Which of 10 crystals that contain copper has a formation energy of -0.112 eV/atom, within 0.010 eV/atom? I calculated the formation energy with PBE in CP2K 2026.2, one candidate at a time.

Here is the mean atomic mass of each candidate, known in advance:

\begin{tabular}{lrr}
\hline
candidate & structure & mean atomic mass (u) \\
\hline
Al4CuPt & Cmmm & 61.09 \\
AlCuAg2 & I-4m2 & 76.57 \\
Cu2PdPt & C2/m & 107.15 \\
AlCuAg & I4mm & 66.13 \\
InCu2BiSb2 & R3m & 115.74 \\
Al8Cu2PtRu & C222 & 53.26 \\
Ta4Al8Cu3Pt & Immm & 82.84 \\
Zr2CoCu & Pm & 76.23 \\
ZrVCu6 & Pmm2 & 65.43 \\
Al7Cu4Ru & Pmmm & 45.34 \\
\hline
\end{tabular}

Earlier results offer a useful hint for crystals that contain copper. Those with a higher mean atomic mass mostly also have a higher formation energy, so I chose with that in mind. First up is AlCuAg, with a formation energy of -0.097 eV/atom. The value is too high, so the next candidate has a lower mean atomic mass: ZrVCu6, at 65.43 u, giving 0.011 eV/atom. With ZrVCu6, the value went the wrong way despite the rule of thumb. Clearly the mean atomic mass is not the whole story, and the search continues. Since the value is too high, I chose Al7Cu4Ru, with a mean atomic mass of 45.34 u, which is lower. The result is -0.114 eV/atom. With this, the search is over: this crystal is the one I was after.